The question is which of 8 crystals that contain lutetium has an elastic constant C12 of 59.4 GPa, within 0.9 GPa. The elastic constant C12 is calculated with PBE in SIESTA 5.4.2, one candidate at a time.

For each candidate, the formation energy is available from earlier calculations:

| candidate | structure | formation energy (eV/atom) |
|---|---|---|
| LuMgHg2 | Heusler | -0.804 |
| LuMg | CsCl type | -0.030 |
| NaLuO2 | I4_1/amd | -2.823 |
| Lu2InN3 | I4/mmm | -1.297 |
| LuH2 | fluorite | -0.743 |
| LuAu | CsCl type | -0.884 |
| LuHg | CsCl type | -0.569 |
| LuMgZn2 | Heusler | -0.361 |

For crystals that contain lutetium, earlier results suggest that a higher formation energy usually comes with a lower elastic constant C12, so the choice follows that trend.

For LuHg, the first candidate, the calculation gives 65.0 GPa. Too high. Moving to a higher formation energy, the next candidate is LuMgZn2 at -0.361 eV/atom, giving 59.4 GPa. This crystal matches 59.4 GPa within tolerance, which ends the search.